Tuning the volume per atom of TaNbAg2O6 (R3) by biaxial strain in the (0001) plane

Goal: find the biaxial strain in the (0001) plane at which the volume per atom of TaNbAg2O6 (R3) equals 12.089 Å³ to within 0.020 Å³. Method: PBEsol calculations in VASP 6.6.1. Only the following settings can be used in a run: 0, +1.2, +2.4 and +3.6 %.

Starting at 0 %, the calculation gives 11.968 Å³.

At this point the result is too low. It is known that stretching a crystal usually gives it more volume. Applying this, the next setting is +1.2 %, and the run gives 12.096 Å³.

This is within the tolerance, so the search ends.

An interpolation between the runs places exactly 12.089 Å³ at about +1.13 %.